# Biaxial strain in the (001) plane needed for a given minimum direct gap of Cu7AgO4 (C2/m)

The question is at which biaxial strain in the (001) plane the minimum direct gap of Cu7AgO4 (C2/m) reaches 0.553 eV, within 0.005 eV. Calculations with PBE in GPAW answer it. The structures used here come from an earlier relaxation with PBEsol. Runs are available only at 0, +1.5, +3 and +4.5 %.

Run one is at 0 % and gives 0.570 eV.
The starting setting was the most extreme one available. Its value exceeded the target. Settings on the far side do not exist, so the search moved the other way. With +3 %, the value is 0.513 eV.
The last two runs, joined by a straight line, point to about +0.9 %. The next run is at +1.5 %, the nearest setting. It gives 0.554 eV.
The search finished after three runs. The last result is within the tolerance.